Calculations with rMS-RPBEl (VASP) are used to find the pressure that brings the density of AgInTe2 (I-42d) to 5.97 g/cm³, within 0.01 g/cm³. Calculations are available only at the following settings: 0, 0.5, 1, 1.5 and 2 GPa.

The search starts at 0.5 GPa, giving 5.86 g/cm³.

The result so far is too low. Given that pressure raises the density, 1.5 GPa is chosen next and yields 5.99 g/cm³.

The target lies between the results at 0.5 GPa and 1.5 GPa. The intermediate setting 1 GPa gives 5.93 g/cm³.

The target of 5.97 g/cm³ falls between the results of the adjacent settings 1 GPa and 1.5 GPa, and neither result lies within the tolerance, so no setting qualifies. The best available is 1.5 GPa, giving 5.99 g/cm³. Interpolating linearly gives an estimate of about 1.33 GPa.

The runs, in chronological order, are summarized in the following table.

| pressure (GPa) | density (g/cm³) |
|---|---|
| 0.5 | 5.86 |
| 1.5 | 5.99 |
| 1 | 5.93 |